The task is to pick out, from 12 crystals of space group P-3m1, a crystal whose maximum zone-centre phonon frequency without LO shift is 649 cm⁻¹ within 20 cm⁻¹. Candidates are run one after another with PBE in the unnamed code.

Known mean atomic mass for all candidates:

```
candidate,mean atomic mass (u)
YNbBe2Si2,43
Ru2W,129
Sn3TeS2,91
YIn2N3,60
GaIn2SbAs2,95
SrAl2GaSi,48
Hg2PbSe2S,133
Nb2W,123
SrCd2P2,75
Mn3CdTe4,98
Cs2TlPb3I9,149
ScAlCu2O4,33
```

Guide for the search: among crystals of space group P-3m1, the mean atomic mass and the maximum zone-centre phonon frequency without LO shift have mostly moved in opposite directions in earlier results, a higher mean atomic mass going with a lower maximum zone-centre phonon frequency without LO shift. First candidate: SrCd2P2, maximum zone-centre phonon frequency without LO shift 243 cm⁻¹. Result below target. Next candidate ScAlCu2O4, whose mean atomic mass of 33 u is lower. It gives 732 cm⁻¹. Linear estimate from the last two results: target near a mean atomic mass of 40 u. Closest remaining candidate is YNbBe2Si2 (43 u). Result: 645 cm⁻¹. This is the crystal sought (target 649 cm⁻¹). Search stopped after three runs.